The goal is a minimum direct gap of 4.8 eV for Li2Se (antifluorite), within 0.1 eV, by adjusting the pressure. The runs below were done with r2SCAN+SOC in VASP 6.6.1. Only the following settings can be run: 0, 2, 4, 6 and 8 GPa.

The first run, at 0 GPa, gives 4.0 eV.

At an end of the range, the first value was too low. There is nothing further out to try, so the search steps inward to 2 GPa, where the value is 4.2 eV.

Drawing a straight line through the last two points puts the target near 8.0 GPa. I used 8 GPa, the closest available setting, and got 4.8 eV.

That counts as a match for the target, and the search is finished after three runs.